Question: which of 10 crystals that contain molybdenum has a formation energy of -1.91 eV/atom, within 0.03 eV/atom? The formation energy is calculated with r2SCAN in the unnamed code, one candidate at a time.

For all candidates, the mean atomic mass is already available:

| candidate | structure | mean atomic mass (u) |
|---|---|---|
| TiMo8 | I4/mmm | 90.6 |
| NbRu4Mo | C2/m | 98.9 |
| TiMoC | R3m | 51.9 |
| CsAgMoS4 | F-43m | 66.4 |
| Al5AgWMo | P4/mmm | 65.3 |
| TaMo2N3 | P-6m2 | 69.1 |
| ZrMoH2O6 | R-3 | 28.5 |
| W3Mo4 | R-3m | 133.6 |
| WMo2 | I4/mmm | 125.2 |
| TiNbMoC2 | R3m | 52.1 |

The choice uses a trend from earlier results for crystals that contain molybdenum: where the mean atomic mass is higher, the formation energy is mostly higher.

First candidate: TiMo8, with -0.09 eV/atom.

Too high, so next a crystal with a lower mean atomic mass: TiMoC, at 51.9 u. It gives -0.48 eV/atom.

To lower the result, the next crystal has a lower mean atomic mass: ZrMoH2O6, 28.5 u, giving -1.91 eV/atom.

This crystal meets the target -1.91 eV/atom, and the search ends.